### Finding the pressure at which ZrTi6N7 (R-3m) reaches a target mean nearest-neighbour distance

At which pressure does the mean nearest-neighbour distance of ZrTi6N7 (R-3m) reach 2.119 Å, within 0.002 Å? Calculations with PBE in SIESTA are used to find it. Runs are possible at 0, 5, 10 and 20 GPa only.

Starting at 0 GPa gives 2.143 Å.

Pressure usually brings the atoms closer together. With the value too high, 5 GPa is the next setting, and it yields 2.130 Å.

A straight line through the last two runs reaches the target at about 9.2 GPa. The nearest available setting is 10 GPa, which gives 2.118 Å.

This matches the target within tolerance. Three runs in total.